Goal: among 9 crystals of space group P2_1/c, one with a minimum direct gap of 1.52 eV, within 0.20 eV. The minimum direct gap is calculated per candidate with PBE in GPAW. The crystal structures were relaxed with PBEsol before these calculations. The following table gives the known mean atomic mass for each candidate.

| candidate | mean atomic mass (u) |
|---|---|
| LiBO2 | 12.44 |
| AgP2 | 56.61 |
| CsHSO4 | 32.85 |
| FeSbS | 69.89 |
| SiGeO4 | 27.45 |
| KHSO4 | 19.45 |
| WMoO6 | 46.97 |
| RbHSO4 | 26.08 |
| Sc2ZrPbO6 | 48.43 |

For crystals of space group P2_1/c, earlier results link a higher mean atomic mass to a smaller minimum direct gap in most cases. The choice of candidates follows this rule. For KHSO4, the first candidate, the calculation gives 5.75 eV. The result exceeds the target. We pick a crystal with a higher mean atomic mass, Sc2ZrPbO6 at 48.43 u, and obtain 1.65 eV. This is the crystal the search was looking for.